Calculations with ABINIT 10.8.3 at the LDA level were carried out candidate by candidate to find which of 9 crystals that contain cobalt has a volume per atom of 10.4 Å³ within 0.3 Å³. For every candidate, the mean atomic mass was available beforehand and is given below.

| candidate | mean atomic mass (u) |
|---|---|
| ZrCoP (half-Heusler) | 60 |
| ZrCoBi (half-Heusler) | 120 |
| NaCoO2 (R-3m) | 28 |
| ZrCoAs (half-Heusler) | 75 |
| ZrCoSb (half-Heusler) | 91 |
| VCoSi (half-Heusler) | 46 |
| CoNiSiSn (P4mm) | 66 |
| CoAgO2 (P6_3/mmc) | 50 |
| TiCoSb (half-Heusler) | 76 |

The choice among the candidates is guided by earlier results for crystals that contain cobalt, in which a higher mean atomic mass mostly came with a larger volume per atom.

1. Calculated first, ZrCoBi has a volume per atom of 18.8 Å³.
2. The value lies above the target, and the next candidate, CoAgO2, has a lower mean atomic mass of 50 u. It yields 10.3 Å³.

The search therefore ends with this crystal, which is the one that was sought.